## Screening of crystals of space group R3 that contain oxygen for a target longitudinal speed of sound

This section searches 13 crystals of space group R3 that contain oxygen for a longitudinal speed of sound of 7.982 km/s within 0.100 km/s, calculating one candidate at a time with PET-OMat-S in UPET 0.3.1. Values of the volume per atom are available for every candidate from prior calculations. They are given in the table.

| candidate | volume per atom (Å³) |
|---|---|
| FeRuSb2O6 | 13.294 |
| NbVAg2O6 | 12.157 |
| ScAlFe2O6 | 10.444 |
| Mg2TiGeO6 | 10.333 |
| ScFe2RuO6 | 11.021 |
| Fe3SeO6 | 11.314 |
| NaFeSb2O6 | 13.958 |
| ZrFe2PbO6 | 12.493 |
| BaTiFe2O6 | 12.325 |
| HfFe2PbO6 | 12.466 |
| Li7VO6 | 8.846 |
| TiFe2PbO6 | 11.944 |
| Al2FeBiO6 | 10.560 |

In earlier results for crystals of space group R3 that contain oxygen, the volume per atom and the longitudinal speed of sound mostly move in opposite directions, a larger volume per atom corresponding to a lower longitudinal speed of sound. This trend directs the search.

For ScFe2RuO6, the first candidate, the calculation gives 7.150 km/s. Being below the target, the result points to a crystal with a smaller volume per atom. For Mg2TiGeO6, with 10.333 Å³, the calculation gives 7.971 km/s. The crystal thus meets the target of 7.982 km/s, and no further candidate is examined.